The question here is at which strain along [0001] under uniaxial stress the uniaxial stress of ZrTe (WC type) reaches 1.8 GPa, within 0.3 GPa, and calculations with PBEsol in the unnamed plane-wave code are used to answer it. The search is confined to the settings -2.4, -1.2, +1.2 and +2.4 %, since these are the only ones at which a run can be made.

We begin at -1.2 %, where the calculation gives -1.5 GPa. It is known that more stretching needs more tensile stress. With the current value too low, this fixes the side on which the search must continue, and the run with +1.2 % returned 1.6 GPa. This lies within the tolerance, and the search ends here.